At which strain along [110] under uniaxial stress does ZrCu (CsCl type) have a transverse strain of −0.287 %? Tolerance 0.060 %. Runs use MACE-MPA-0 in MACE 0.3.16. Settings are limited to -1.6, -0.8, +0.8 and +1.6 %. Other values cannot be run.

Initial setting −0.8 %. Got 0.298 %. So far the value is too high. We know that a crystal that is stretched in one direction usually shrinks across it. That points to +1.6 %, which gives −0.600 %. By a straight line through the last two points, the target lies at about +0.76 %. The run at +0.8 %, the closest setting available, gives −0.300 %. The result is within the tolerance. The search is finished after three runs.